The question addressed is at which pressure the lattice parameter b of Y2TaNbO8 (P2) reaches 5.2543 Å, within 0.0100 Å. This is answered by PBEsol calculations in Quantum ESPRESSO 7.5. Runs are possible at 0, 4, 8 and 12 GPa and at no other settings.

A first run was made at 8 GPa, giving 5.2863 Å.

The result so far is too high. Given that pressure usually shortens the lattice parameters, the appropriate next setting is 12 GPa, and the value obtained with it is 5.2351 Å.

Neither 8 GPa nor 12 GPa gives a result within the tolerance, although the target of 5.2543 Å lies between their results and no setting exists between them. The setting 12 GPa comes closest, with 5.2351 Å. A linear estimate puts the target at about 10.5 GPa.